Out of 11 crystals of space group R3m that contain phosphorus, one is sought whose band gap equals 0.321 eV within 0.070 eV. The band gap is computed candidate by candidate with r2SCAN in VASP. The table below lists the formation energy for each candidate. These values come from earlier calculations.

```
candidate     formation energy (eV/atom)
Nb2Cd3Sb3P                        0.1055
Ga2In2As3P                       -0.3971
Al5AsP3N                         -0.6676
Cu3AgGe4P4S4                     -0.2473
In5As2P2N                        -0.1928
ZnAlPS                           -0.8751
AlGaAsP                          -0.5696
Al5As2P2N                        -0.6273
AlGa3Sb3P                        -0.2671
Ga5As2P2N                        -0.3300
HgRuP2                            0.0921
```

Earlier work on crystals of space group R3m that contain phosphorus links the formation energy to the band gap inversely. Where the formation energy is higher, the band gap mostly falls. This guides the selection.

For the first candidate, In5As2P2N, the band gap is 0.000 eV.

The value falls short of the target, so the search moves to a lower formation energy. The next candidate, Ga5As2P2N, has -0.3300 eV/atom. It yields 0.000 eV.

Too low a value calls for a lower formation energy. The candidate Ga2In2As3P, with -0.3971 eV/atom, is calculated next and gives 0.376 eV.

This crystal is therefore the one sought, and the search ends.